The aim is to find which of 10 crystals of space group Cmmm has a formation energy of -1.8481 eV/atom, within 0.0400 eV/atom. The formation energy is calculated for one candidate at a time with r2SCAN in GPAW.

The following table gives the known mean atomic mass of each candidate.

| candidate | mean atomic mass (u) |
|---|---|
| VWSi4 | 57.9 |
| AgBi3 | 183.7 |
| LaNi2Pd3 | 95.9 |
| Ti8CN7 | 30.8 |
| HfNi4AsP | 74.2 |
| VW3Si8 | 68.9 |
| NbW3 | 161.1 |
| Al7InN8 | 26.0 |
| Al3Ni2Ru | 49.9 |
| AlW | 105.4 |

In earlier results for crystals of space group Cmmm, the mean atomic mass and the formation energy mostly rise together: a higher mean atomic mass comes with a higher formation energy. This is used to select candidates.

1. For the first candidate, VW3Si8, the formation energy comes out as -0.3286 eV/atom.
2. Since the value is above the target, a crystal with a lower mean atomic mass is chosen next. This is Ti8CN7 (30.8 u), which gives -1.8248 eV/atom.

The result matches the target of -1.8481 eV/atom within the tolerance, so this crystal is the one sought.